Here the candidates are 15 crystals of three elements, and the target is a density of 2.07 g/cm³ within 0.20 g/cm³. We compute it with r2SCAN+rVV10 in VASP 6.6.1 for one crystal at a time.

For each candidate we already have the mean atomic mass, which is shown here.

| candidate | mean atomic mass (u) |
|---|---|
| ScMnS2 (P4/mmm) | 41.00 |
| VBC2 (P6_3mc) | 21.44 |
| VCrO3 (R3c) | 30.19 |
| TaCo2Ir (P4/mmm) | 122.76 |
| In2Ge2O5 (P-3m1) | 50.54 |
| TiSnSe4 (P3m1) | 80.41 |
| NaCdF3 (cubic perovskite) | 38.48 |
| HfTiSi2 (Cmmm) | 70.63 |
| B6P5N (P-62m) | 19.48 |
| NaAlSi (P4/nmm) | 26.02 |
| ZnGeSe (P3m1) | 72.33 |
| GaInN2 (R-3m) | 53.14 |
| YAl3N4 (Pmmm) | 28.23 |
| GaInS2 (P-6m2) | 62.17 |
| GaInP2 (P3m1) | 61.62 |

Previous results for crystals of three elements indicate that the density is mostly higher when the mean atomic mass is higher. That helps us choose among the candidates. For GaInS2, the first crystal we calculate, the density is 4.33 g/cm³. The value exceeds the target, so ScMnS2, with a lower mean atomic mass of 41.00 u, comes next and gives 3.91 g/cm³. That is too high, so the next candidate has a lower mean atomic mass: NaAlSi, with 26.02 u. It gives 2.13 g/cm³. We have found the crystal we were looking for, after three runs.